**Looking through crystals that contain barium for the right volume per atom**

The question was which of 14 crystals that contain barium had a volume per atom of 29.2 Å³, within 0.8 Å³. We calculated the volume per atom one candidate at a time, with AM05 in Quantum ESPRESSO. This was the mean atomic mass we already knew for each candidate:

| candidate | structure | mean atomic mass (u) |
|---|---|---|
| BaLiP | P-6m2 | 58 |
| Ba2CdWO6 | Fm-3m | 67 |
| BaTe | rock salt | 132 |
| BaCaLi2Bi2 | P-3m1 | 102 |
| BaPbO3 | Imma | 79 |
| BaTiS3 | P4mm | 56 |
| Ba2TaBiO6 | Fm-3m | 76 |
| BaSrPb2O6 | Imm2 | 74 |
| BaGeO3 | Amm2 | 52 |
| BaTaO3 | cubic perovskite | 73 |
| BaCaLi2As2 | P-3m1 | 57 |
| BaLiBi | P-6m2 | 118 |
| BaWO3 | cubic perovskite | 74 |
| BaMg2Sb2 | P-3m1 | 86 |

Earlier results for crystals that contain barium showed that those with a higher mean atomic mass mostly had a larger volume per atom. We used that to guide the choice.

We picked Ba2TaBiO6 to start with, and it came out at 15.9 Å³. It was too low, so we went for a crystal with a higher mean atomic mass. That was BaLiBi, at 118 u, and it came out at 33.0 Å³. Joining the last two results with a straight line, we put the target at a mean atomic mass of roughly 109 u. We took BaCaLi2Bi2, the closest one left at 102 u, and got 28.8 Å³. That matched 29.2 Å³, which made this the crystal we had been after.